Candidates among crystals of four elements for a set longitudinal speed of sound

The target is a longitudinal speed of sound of 4.524 km/s with a tolerance of 0.200 km/s, among 11 crystals of four elements. Calculations use PET-OMat-S+D3(BJ) in UPET 0.3.1, one candidate at a time. From earlier calculations, the candidates have the following mean nearest-neighbour distances:

| candidate | structure | mean nearest-neighbour distance (Å) |
|---|---|---|
| Al2InSb2As | Cm | 2.57 |
| Sc6GaIn2N9 | P-31m | 2.22 |
| AlInBiAs | R3m | 2.58 |
| Zn3HgSeS3 | R3m | 2.38 |
| MgSn2I3Br3 | P31m | 2.85 |
| Sc3GaIn2N6 | C2 | 2.21 |
| Al2Ga2BP5 | R3m | 2.23 |
| MgZn2Cd3S6 | P3m1 | 2.41 |
| Al2InAs2N | I-4m2 | 2.25 |
| ScAl2Ga2N5 | P-1 | 2.04 |
| Cu2HgSiTe4 | Ama2 | 2.58 |

Among crystals of four elements, a larger mean nearest-neighbour distance has mostly gone with a lower longitudinal speed of sound in earlier results, and the search uses this.

MgSn2I3Br3 is calculated first and gives 2.849 km/s. This is too low, so the next candidate has a smaller mean nearest-neighbour distance: AlInBiAs, at 2.58 Å. It gives 3.672 km/s. The last two results, joined by a straight line, point to a mean nearest-neighbour distance of roughly 2.30 Å. Among those left, Al2InAs2N is closest at 2.25 Å, and its result is 5.230 km/s. By a linear estimate, the target corresponds to a mean nearest-neighbour distance of about 2.40 Å. The next candidate is MgZn2Cd3S6, nearest at 2.41 Å, which gives 4.633 km/s. This is the crystal the search was looking for. It took four runs.